**Finding the biaxial strain in the (001) plane that gives V2AuSbO7 (C2) a chosen density**

At which biaxial strain in the (001) plane does the density of V2AuSbO7 (C2) come to 5.758 g/cm³, within 0.020 g/cm³? This is answered with PET-MAD-S 1.6+D3(BJ) in UPET 0.3.1. The calculations cover only the settings -1.5, 0, +1.5 and +3 %.

At +1.5 %, the first run gives 5.537 g/cm³.

So far the value is too low. It is known that stretching a crystal usually lowers its density. The search therefore moves to -1.5 %, which gives 5.753 g/cm³.

With this, the target is reached. Two runs were needed in total.